### Finding the share of Ge replaced by Pb at which ScTaGe4 (F222) reaches a target lattice parameter b

We want a lattice parameter b of 9.48 Å for ScTaGe4 (F222), within 0.06 Å. The setting to change is the share of Ge replaced by Pb. All runs are PBE calculations in CP2K 2026.2. The choice is limited to 0, 25, 50, 75 and 100 %. A run at a setting in between is not possible.

We begin with 25 % and obtain 9.20 Å.

Too low. With only one point, the direction is unclear. A run at 0 % gives 8.88 Å.

We draw a straight line through the last two results. It meets the target near 47 %. We run at 50 %, the closest setting, and get 9.47 Å.

The value matches 9.48 Å within the tolerance, and no further run is needed.